This search covers 13 crystals that contain selenium. It seeks a minimum direct gap of 3.19 eV (tolerance 0.10 eV) and calculates it with HSE06@PBE in GPAW for one candidate at a time. All crystal structures had first been relaxed with PBE. The table gives the known mean atomic mass for every candidate.

```
candidate	structure	mean atomic mass (u)
Cd2SeSO8	Pm	39
Zn2CdHgSe4	P3m1	95
Cd3Se2S	P3m1	88
ZnPb5Se2S4	C2/m	116
InSe	Pnnm	97
CaZn3Se4	Amm2	69
Na3Ag3Au2Se4	Cm	92
AgBiSe2	P3m1	119
Ge6Te3Se2S	C2	84
Mg3Hg3Se5S	Cm	92
Na3YMgSe4	P-43m	55
K8SeS3	Pm-3m	41
Pb3Se2S	Immm	135
```

Among crystals that contain selenium, a higher mean atomic mass has mostly gone with a smaller minimum direct gap in earlier results, and the choice follows this.

First: Mg3Hg3Se5S, with a minimum direct gap of 1.12 eV. The result falls short, so the search moves to a lower mean atomic mass: Cd2SeSO8 (39 u) yields 4.29 eV. A linear estimate gives a mean atomic mass of about 57 u. The closest remaining candidate is Na3YMgSe4, at 55 u, with 3.20 eV. This is the crystal that was sought, and the search ends.